Using r2SCAN in VASP, we look for the biaxial strain in the (0001) plane at which Cs2LiInCl6 (R-3m) has an in-plane stress of 0.578 GPa, give or take 0.070 GPa. Only the settings -1.6, -0.8, +0.8 and +1.6 % can be used for runs.

The first run, at +0.8 %, gives 0.315 GPa.

The next run uses +1.6 %. It was chosen because the value so far is too low and because more stretching needs more tensile stress. The result is 0.614 GPa. This meets the target within the tolerance, and the search is complete after two runs.